### Finding a target effective electron mass among crystals that contain sulfur

14 crystals that contain sulfur. Looking for an effective electron mass of 0.39 mₑ (within 0.02 mₑ). One calculation per candidate, WC in SIESTA 5.4.2. Geometry came from an earlier relaxation with r2SCAN, not with the method used here. Band gap of the candidates, from earlier calculations:

| candidate | band gap (eV) |
|---|---|
| Cd4TeSe2S (Pmm2) | 0.35 |
| Al4Cu4Se7S (Imm2) | 0.90 |
| Ag2S (Pn-3m) | 1.68 |
| Li2S (Pn-3m) | 2.80 |
| ZnIn4P4S (R3m) | 0.58 |
| Zn3HgS4 (P3m1) | 0.82 |
| MgZn2CdS4 (Amm2) | 1.93 |
| Zn4TeSe2S (Pmm2) | 1.03 |
| BaAg2SnS4 (I222) | 0.46 |
| Lu4Cu4Se7S (Imm2) | 1.30 |
| Sc4Cu4Se7S (Imm2) | 1.21 |
| Mg4PbSe2S3 (I4mm) | 1.00 |
| Cd6TeS5 (C2) | 0.84 |
| ScGe3H3S6 (R3m) | 1.14 |

Earlier results on crystals that contain sulfur: band gap and effective electron mass mostly rise together. A larger band gap usually means a larger effective electron mass. This guides which candidate to try.

1. Run 1 is MgZn2CdS4. Its effective electron mass comes out at 0.17 mₑ.
2. Under target, so larger band gap next. Candidate Li2S, band gap 2.80 eV. Result: 0.39 mₑ.

The crystal we looked for is found. The search ends.